# Search for the biaxial strain in the (0001) plane that gives GaSe (P-6m2) the wanted mean nearest-neighbour distance

The aim is to find the biaxial strain in the (0001) plane at which GaSe (P-6m2) has a mean nearest-neighbour distance of 2.448 Å (within 0.002 Å), using LDA calculations carried out with CP2K 2026.2. At 0, +1.2, +2.4 and +3.6 %, and at no other setting, runs could be performed.

The first run, at 0 %, gives 2.428 Å. The value obtained so far is too low. Since stretching a crystal usually moves its atoms apart, the next run uses +2.4 %, which gives 2.443 Å.

A linear estimate from the last two points puts the target near +3.2 %, so the next run is at +3.6 %, the closest available setting. It yields 2.451 Å. Between the adjacent settings +2.4 % and +3.6 % the results enclose 2.448 Å without either lying within the tolerance. A linear estimate between them gives about +3.1 %. The closest of the computed results is 2.451 Å, obtained for +3.6 %.